Screening crystals of space group P-6m2 by density

The task: among 13 crystals of space group P-6m2, find one with a density of 6.6 g/cm³, within 0.4 g/cm³. Each candidate is calculated in turn with HSE06 in the unnamed code. Known beforehand is the mean atomic mass of each candidate:

```
candidate	mean atomic mass (u)
Zr5C2N3	52.2
Ti3MoN4	36.9
Sr2NiCuAs2	74.6
Sr2NiCuSb2	90.2
Sr2NiCuP2	59.9
Ir3Ru3W2	155.9
Al3Ru3W2	94.0
Ta3WN4	97.8
Nb4Se3S	80.1
V2W3C5	71.3
Ta2W3C5	97.3
MgCdTe2	98.0
InCu6Sn	76.9
```

We can use a trend here. Earlier results for crystals of space group P-6m2 show that the density is mostly higher where the mean atomic mass is higher. This points to the next candidate.

Candidate one is Ta3WN4. Its calculated density is 15.5 g/cm³.

Above target, so the search turns to a lower mean atomic mass. Ti3MoN4 has 36.9 u and gives 6.4 g/cm³.

Close enough. This is the crystal with a result near 6.6 g/cm³, and no more candidates are needed.